A target formation energy among crystals of space group I4/mcm

One candidate at a time, SevenNet-l3i5 runs in SevenNet look for a crystal among 9 crystals of space group I4/mcm with a formation energy of -3.17 eV/atom, within 0.10 eV/atom. Earlier calculations already provide the mean nearest-neighbour distances of the candidates, shown here:

| candidate | mean nearest-neighbour distance (Å) |
|---|---|
| SrTiO3 | 2.1153 |
| FePb2 | 2.8913 |
| Al5Ru | 2.5703 |
| W2B | 2.3961 |
| Mo5SiB2 | 2.2943 |
| SrZrO3 | 2.2198 |
| Ba3SiO5 | 2.1412 |
| Cr2B | 2.1765 |
| Mo2B | 2.3909 |

For crystals of space group I4/mcm, earlier results suggest that the formation energy is mostly higher where the mean nearest-neighbour distance is larger, so the choice follows the mean nearest-neighbour distance.

FePb2 comes first. Its formation energy is 0.33 eV/atom. To come down, the next choice is Mo5SiB2, whose mean nearest-neighbour distance of 2.2943 Å is smaller. It gives -0.44 eV/atom. The result is too high. Next comes SrTiO3, whose mean nearest-neighbour distance is smaller (2.1153 Å). It gives -3.14 eV/atom. That matches the target of -3.17 eV/atom, so this is the crystal sought, found after three runs.